The question is which of 14 crystals of four elements has a transverse speed of sound of 1.6 km/s, within 0.1 km/s. The transverse speed of sound is calculated with MACE-MPA-0 in MACE 0.3.16, one candidate at a time.

The volume per atom of every candidate is available from previous calculations, listed below.

```json
[
  {"candidate": "CrWMoN3 (P3m1)", "volume per atom (Å³)": 9.6},
  {"candidate": "MnCoOsSi (F-43m)", "volume per atom (Å³)": 12.2},
  {"candidate": "Pd3PtSi2Ge2 (Pm)", "volume per atom (Å³)": 15.7},
  {"candidate": "SrZrPd4Si4 (P4mm)", "volume per atom (Å³)": 17.5},
  {"candidate": "Li4MgRh2Pb (R3m)", "volume per atom (Å³)": 16.1},
  {"candidate": "CaNbVO6 (P-1)", "volume per atom (Å³)": 13.6},
  {"candidate": "La2AlFeO6 (P4/mmm)", "volume per atom (Å³)": 11.7},
  {"candidate": "Fe2Co6NiSi3 (I4/mmm)", "volume per atom (Å³)": 11.0},
  {"candidate": "Li2TaNbO6 (P4/m)", "volume per atom (Å³)": 11.7},
  {"candidate": "HfSiN2O (Cm)", "volume per atom (Å³)": 14.3},
  {"candidate": "SrTi2PbO6 (Fm-3m)", "volume per atom (Å³)": 12.4},
  {"candidate": "MgTiPtO4 (Imma)", "volume per atom (Å³)": 12.1},
  {"candidate": "NaLaRu2O6 (P4/mmm)", "volume per atom (Å³)": 12.5},
  {"candidate": "Sc2GaInSe6 (P-6m2)", "volume per atom (Å³)": 26.2}
]
```

What helps in picking candidates is that, for crystals of four elements, earlier results mostly pair a larger volume per atom with a lower transverse speed of sound. For La2AlFeO6, the first one tried, the transverse speed of sound is 4.0 km/s. The result is above the target, so I moved to a crystal with a larger volume per atom, namely Sc2GaInSe6 (26.2 Å³). That gives 1.6 km/s. So this crystal is the one, found after two runs.